Adjusting the pressure to set the exciton binding energy of CO2 (rutile)

For CO2 (rutile), we searched for the pressure yielding an exciton binding energy of 4.3 eV within 0.1 eV, with each run calculated at the G0W0+BSE level in VASP 6.6.1. The geometries were taken from earlier relaxations performed with r2SCAN+rVV10. Runs can be carried out only at 0, 2, 4 and 6 GPa, with no intermediate settings.

Starting at 2 GPa, we obtain 4.5 eV. With the value above the target and only one point available, we added a run at 0 GPa, which yields 4.6 eV. A straight line through the last two runs reaches the target at about 6.0 GPa. The nearest available setting is 6 GPa, which gives 4.0 eV. Since the target falls between the values at 2 GPa and 6 GPa, we chose 4 GPa, which lies in between, and obtained 4.3 eV. The result lies close enough to 4.3 eV to fall within the tolerance, and no further runs are needed.